This section determines the biaxial strain in the (0001) plane that brings the band gap of Cd3SeS2 (P3m1) to 1.26 eV, to within 0.01 eV, using G0W0@PBE as implemented in ABINIT 10.8.3. Structural relaxation was done separately, with PBE, before the properties were calculated. Calculations are available only at the settings -3, -2, -1 and 0 %.

A first calculation at -2 % gives a value of 1.22 eV. Since the result is too low and its dependence on the setting is not yet known, a second calculation is made at -1 %, giving 1.26 eV. That result is within the tolerance, and the search is complete after two runs.